### Selecting among crystals that contain zirconium by effective electron mass

Among 14 crystals that contain zirconium, one with an effective electron mass of 0.24 mₑ, to within 0.03 mₑ, is sought. Each candidate is calculated in turn with LDA in SIESTA. The following values of minimum direct gap come from earlier calculations on the candidates.

| candidate | minimum direct gap (eV) |
|---|---|
| ZrO2 (fluorite) | 3.730 |
| SrZrO3 (cubic perovskite) | 3.512 |
| Zr3HfS8 (P-43m) | 0.716 |
| ZrHfTiSiO8 (P2) | 2.654 |
| ZrHfO4 (Pban) | 4.173 |
| Zr2BrN2Cl (R3m) | 2.011 |
| BaCaZr2O6 (Amm2) | 3.591 |
| ZrGe3O8 (P-4m2) | 1.138 |
| Sr2ZrSnO6 (C2/m) | 3.837 |
| Zr3HfSe8 (P-43m) | 0.396 |
| Zr2SiGeO8 (P-4m2) | 4.985 |
| ZrGeO4 (Cmmm) | 1.166 |
| BaCaZr2O6 (I-42m) | 3.712 |
| ZrIN (Pmmn) | 1.041 |

For crystals that contain zirconium, earlier results link the minimum direct gap to the effective electron mass: where the minimum direct gap is larger, the effective electron mass is mostly larger. The choice of candidates follows this.

A first calculation for SrZrO3 yields 0.46 mₑ. Since the value is above the target, Zr2BrN2Cl is chosen for its smaller minimum direct gap of 2.011 eV. Its result is 0.87 mₑ. With Zr2BrN2Cl, the result moves the wrong way despite the rule of thumb, so the minimum direct gap does not explain everything. The search proceeds. With the value too high, the next candidate is Zr3HfSe8, with a smaller minimum direct gap (0.396 eV). It yields 0.22 mₑ. Zr3HfSe8 yields 0.22 mₑ and ends the search after three runs.